Finding the strain along [110] under uniaxial stress that gives LiAg (CsCl type) the wanted volume per atom

At which strain along [110] under uniaxial stress does the volume per atom of LiAg (CsCl type) reach 14.89 Å³, within 0.01 Å³? We answer this with calculations using vdW-DF-C09 in SIESTA. For this question, the runs are limited to -2, -1, 0, +1 and +2 %. Other settings cannot be computed here.

Our first run is at -1 %. It gives 14.95 Å³. So far the value is too high. Here some physics helps: stretching a crystal usually gives it more volume. Following that, we try -2 % and get 14.89 Å³. That is close enough to the target of 14.89 Å³, so the search stops here after two runs.